### Finding the pressure that gives ZrSi5Ge3C3 (Pm) a chosen density

Using GPAW with PBEsol, we search for the pressure at which the density of ZrSi5Ge3C3 (Pm) equals 5.08 g/cm³ to within 0.03 g/cm³. Only the following settings can be computed: 0, 4, 8 and 16 GPa.

We begin at 0 GPa, which gives 4.38 g/cm³. The result is too low. Physics helps with the next choice here: pressure raises the density. Following this, we move to 8 GPa, which gives 4.68 g/cm³. A linear estimate from the last two runs points to about 18.7 GPa. The nearest setting we can use is 16 GPa, and it gives 5.06 g/cm³. The result is within the tolerance of the target value, so no further runs are needed. In total the search took three runs.